# Adjusting the strain along [010] under uniaxial stress to bring Al5GaP6 (Cm) to a target band gap

Aim: find the strain along [010] under uniaxial stress at which Al5GaP6 (Cm) has a band gap of 1.349 eV (tolerance 0.010 eV). Method: PBEsol, run in the unnamed code. Possible settings for the runs: -2.4, -1.6, -0.8 and 0 % only.

Began at 0 % and got 1.452 eV. An end setting was used first and its value is too high. Only one side is left to search, and -1.6 % comes next, with 1.307 eV.

From a linear estimate the target lies at about -1.14 %. The run at -0.8 %, as near as is available, gives 1.382 eV. Neither -1.6 % nor -0.8 % is within tolerance, though the target (1.349 eV) lies between their results and the two are neighbouring settings. The closer of the two is -0.8 %, with 1.382 eV. By straight-line interpolation the target would be reached near -1.15 %.